The aim is a minimum direct gap of 0.95 eV (tolerance 0.01 eV) for Sn2S3 (Pnma), to be reached by adjusting the biaxial strain in the (010) plane. All runs are carried out with the unnamed code at the r2SCAN level. Prior to these calculations, all structures were relaxed using rVV10. Calculations are available only at the settings 0, +1, +2 and +3 %.

The initial run is carried out at 0 % and gives 0.77 eV.

At the outermost setting used in the first run, the value came out too low, which leaves only the settings on one side. Of these, +2 % is taken next and gives 0.95 eV. The tolerance is met, and no further runs are needed. In all, two runs were made.